## A search of crystals of space group Pm for a given mean nearest-neighbour distance

The target is a mean nearest-neighbour distance of 2.56 Å, within 0.04 Å, among 12 crystals of space group Pm. Calculations with PET-OMat-S+D3(BJ) in UPET were done for one candidate at a time. The table below gives the mean atomic mass of every candidate, which was known beforehand.

```
candidate   mean atomic mass (u)
Mg4ZnCdAs4                  57.5
Cd3HgSe4                   106.7
GaIn3Se4                    91.3
Ta3VO10                     53.8
Al4SbAsP2                   45.8
Zn4Te2SeS                   78.5
Zr2Se3S3                    64.4
HfSi5N8                     30.8
Cd3HgSeS3                   89.1
Al3BN4                      18.5
Sr2AlIn3S8                  57.4
BiSb3Te6                   134.0
```

Among crystals of space group Pm, previous results show that the mean nearest-neighbour distance is mostly larger where the mean atomic mass is higher, so the choice was guided by the mean atomic mass.

The first candidate is Sr2AlIn3S8, and its mean nearest-neighbour distance comes out as 2.47 Å. As this is too low, a crystal with a higher mean atomic mass was needed, and Zr2Se3S3, at 64.4 u, gives 2.41 Å. The rule of thumb does not work for Zr2Se3S3, whose result moved away from the target. The mean atomic mass is evidently not the whole story, and the search goes on. Since the result is too low, I moved to Zn4Te2SeS, whose mean atomic mass is higher at 78.5 u, and this gives 2.44 Å. The result falls short of the target, so GaIn3Se4 was chosen for its higher mean atomic mass (91.3 u). It gives 2.59 Å. The result is within the tolerance of the target, which means this is the crystal being looked for. The search took four runs.